**Finding a target surface energy within films that contain copper**

We search 9 films that contain copper for one with a surface energy of 1.804 J/m² to within 0.050 J/m². Candidates are calculated one after another using r2SCAN+D4 in the unnamed plane-wave code. As a starting point, the table below gives the mean nearest-neighbour distance of each candidate, taken from earlier calculations.

| candidate | crystal structure | film | mean nearest-neighbour distance (Å) |
|---|---|---|---|
| GaCuO2(10-10) | R-3m | 6.0 Å | 1.827 |
| LaCuO2(10-10) | R-3m | 7.8 Å | 1.894 |
| Ba2Cu2O3(100) | C2/m | 6.5 Å | 1.970 |
| Cu2SiS3(110) | Cmc2_1 | 16.3 Å | 2.152 |
| CaCu2S2(11-20) | P-3m1 | 15.4 Å | 2.402 |
| Li4CuAgSb2(11-20) | R3m | 6.9 Å | 2.604 |
| In2CuAsSe2(100) | I-4m2 | 8.4 Å | 2.499 |
| SrCu2O3(100) | Pmmn | 4.0 Å | 1.933 |
| Al3Cu2(11-20) | P-3m1 | 4.1 Å | 2.476 |

For films that contain copper, earlier results indicate that the surface energy is mostly lower when the mean nearest-neighbour distance is larger. The search makes use of this.

We start with Ba2Cu2O3(100), which gives 0.619 J/m². The result lies below the target. Moving to a smaller mean nearest-neighbour distance, we calculate LaCuO2(10-10) (mean nearest-neighbour distance 1.894 Å) and find 1.801 J/m². This value agrees with the target of 1.804 J/m² within the tolerance, so this crystal is the one looked for.